Looking through crystals of three elements for a target elastic constant C11

Which of 15 crystals of three elements has an elastic constant C11 of 70 GPa, within 10 GPa? We calculate the elastic constant C11 with PBE in VASP 6.6.1, one candidate at a time. Earlier calculations give the mean nearest-neighbour distance for every candidate, as shown in the following table.

```
candidate                   mean nearest-neighbour distance (Å)
LiCdF3 (cubic perovskite)                                  2.39
CsCdCl3 (cubic perovskite)                                 2.88
CoRu2Sn (Heusler)                                          2.68
SnSiO3 (cubic perovskite)                                  2.01
ZnGeN2 (R-3m)                                              2.10
Bi2SeO2 (I4/mmm)                                           2.54
LiMgSn (half-Heusler)                                      2.78
Zn3CdTe4 (P3m1)                                            2.70
Hf2CN (P4/mmm)                                             2.29
InFeCo2 (Heusler)                                          2.59
KZnF3 (cubic perovskite)                                   2.24
YSc2N3 (I4/mmm)                                            2.23
ScAlO3 (R3c)                                               1.93
Mg4CdSe5 (R3m)                                             2.60
Ga2In3P5 (I-4m2)                                           2.49
```

The choice of candidate is guided by earlier results for crystals of three elements, in which a larger mean nearest-neighbour distance mostly came with a lower elastic constant C11.

For KZnF3, the first candidate, the calculated elastic constant C11 is 117 GPa.

Too high. The next choice is Hf2CN, with a larger mean nearest-neighbour distance of 2.29 Å, and it yields 502 GPa.

The result for Hf2CN went the wrong way, despite the rule of thumb. The mean nearest-neighbour distance alone does not settle the question, so we keep searching. Since the result is above the target, we look for a larger mean nearest-neighbour distance. LiMgSn, at 2.78 Å, gives 48 GPa.

From a linear estimate, a mean nearest-neighbour distance of about 2.76 Å should hit the target. Of the remaining crystals, Zn3CdTe4 is closest at 2.70 Å, and its result is 66 GPa.

The search ends here, as this crystal matches what we were looking for.